## Setting the biaxial strain in the plane normal to [001] to reach a target band gap in MoSe2 (2H-MoS2 type)

This section finds the biaxial strain in the plane normal to [001] that gives MoSe2 (2H-MoS2 type) a band gap of 0.54 eV, within 0.01 eV. All runs used PBEsol as implemented in the unnamed plane-wave code. Only -2.23, -1, 0 and +2.14 % are available as settings for the runs.

The run at -1 % gives 0.56 eV.

Since the result is too high, we tried 0 % to see the trend. It gives 0.54 eV.

This lies within the tolerance, which ends the search after two runs.